### Finding a crystal with the wanted band gap among crystals that contain sulfur

We look for a crystal with a band gap of 2.340 eV, give or take 0.040 eV, among 14 crystals that contain sulfur. The band gap is computed for one candidate after another, with G0W0@PBE in VASP. Before these calculations, all structures were relaxed with r2SCAN+D3(BJ). The table below lists the mean atomic mass of each candidate, which is already known.

```
candidate  structure  mean atomic mass (u)
WMoSe3S           Pm                    91
HfSnS4          P3m1                    71
W2Se3S            Cm                   106
SiSnS4          P3m1                    46
BaS2            Cmmm                    67
Ga4TeSeS2       P3m1                    69
W2SeS3          Pmm2                    90
Ga4Se3S         P3m1                    68
In2SeS         P-6m2                    85
SF6            Im-3m                    21
InBiS3            Cm                    84
Sn3Se4S2       P-3m1                    82
Al4TeSeS2       P3m1                    47
ZrSnSe3S        P3m1                    80
```

Past results for crystals that contain sulfur point the way: a higher mean atomic mass has mostly come with a smaller band gap, and the choice follows from that.

To start, we calculate In2SeS and get 1.212 eV. Too low a value calls for a lower mean atomic mass. The candidate ZrSnSe3S, with 80 u, is calculated next and gives 1.237 eV. Below the target. HfSnS4 has a lower mean atomic mass, 71 u, and gives 2.025 eV. A straight line through the last two results puts the target at a mean atomic mass of about 67 u. Of the candidates left, BaS2 comes nearest (67 u), and it gives 2.328 eV. This is the crystal we were looking for, so the search stops here.